The aim is to find, among 11 crystals that contain tantalum, one with a density of 6.398 g/cm³, within 0.300 g/cm³. Candidates are calculated one at a time with PET-OMat-S in UPET 0.3.1. The mean atomic mass of each candidate is already known and is listed below.

```
candidate   structure  mean atomic mass (u)
TaW2Si6          C222                  79.7
TaNb3O8          C222                  49.0
Y3TaO7           Cmcm                  50.9
TaNbN2            P-6                  75.5
TiTaW2Mo4        R-3m                 122.5
Ta2InC       P6_3/mmc                 122.2
Ta2NbCN2           Cm                  82.5
La3Ta2N3O4      I-4m2                  73.7
Ta3W3N4          P4mm                 115.0
TaNbMo2          Cmmm                 116.4
Zr3TaC4         Pm-3m                  62.8
```

Among crystals that contain tantalum, a higher mean atomic mass has mostly gone with a higher density in earlier results. The search uses this as a guide.

For the first candidate, TiTaW2Mo4, the result is 12.647 g/cm³. Zr3TaC4 follows, as its mean atomic mass of 62.8 u is lower and the last result was too high. The result is 8.339 g/cm³. Too high. Next comes TaNb3O8, whose mean atomic mass is lower at 49.0 u, and it gives 6.512 g/cm³. This is within the tolerance of the target, so this crystal is the one sought.